In this part I wanted to find out at which strain along [0001] under uniaxial stress the transverse strain of Cs2Ba3Sr3 (R3m) reaches -0.14 %, within 0.03 %. To answer this I ran calculations with PET-OMat-S in UPET. Runs were possible only at -2, -1, +1 and +2 %, so I had to choose from these values.

I began with a run at -1 %, which gave 0.12 %. The value so far was too high. Since a crystal that is stretched in one direction usually shrinks across it, I moved to +2 %, which gave -0.33 %. From a linear estimate based on the last two runs, the target should be at about +0.7 %. I ran the closest available setting, +1 %, and got -0.15 %. Because this result is within the tolerance of the target, I did not need any further runs.